The task was to find the thickness of a film with (110) faces that brought the density of states near the Fermi level of TiFe (CsCl type) to 1.4 states/eV per atom, within 0.1 states/eV per atom. Calculations were done with LDA in CP2K. Before these calculations, the crystal structures were relaxed with r2SCAN. Only the settings 4.1, 8.2, 12.4 and 16.5 Å were accessible to the calculations.

We started at 16.5 Å, which gave 0.6 states/eV per atom.

Because the first run, at an extreme setting, already gave a value that was too low, the search could only move in one direction. 8.2 Å came next and gave 1.0 states/eV per atom.

The previous step fell short, so 4.1 Å, further along, came next. It gave 1.4 states/eV per atom.

The value was within the tolerance, which ended the search.